## Crystals of space group P-4m2 that contain phosphorus: a search by bulk modulus

Among 10 crystals of space group P-4m2 that contain phosphorus, which one has a bulk modulus of 62.6 GPa, within 0.3 GPa? I find out with GFN1-xTB calculations in tblite 0.8.0, one crystal at a time.

Before starting, I list the volume per atom of the candidates, which earlier calculations have already provided.

```
candidate  volume per atom (Å³)
In3AsP2                   27.04
AlIn3P4                   25.07
In6AsP5                   26.84
B3SbP4                    14.39
Al3AsP2                   21.45
GaAlP2                    21.92
Al4As3P                   21.56
In2AsP                    27.24
Ga2AsP                    23.18
AlInP2                    23.75
```

For crystals of space group P-4m2 that contain phosphorus, a larger volume per atom has mostly gone with a lower bulk modulus in earlier results, and this guides my choice. I begin the search with AlInP2 and obtain 69.5 GPa. The result is above the target. I therefore choose In6AsP5, with a larger volume per atom of 26.84 Å³, and get 65.1 GPa. Too high. The next candidate should have a larger volume per atom, so I pick In2AsP (27.24 Å³), which gives 60.3 GPa. I need a higher value, so I go to a crystal with a smaller volume per atom. For In3AsP2, with 27.04 Å³, I get 62.5 GPa. This is the crystal I was after, which ends the search.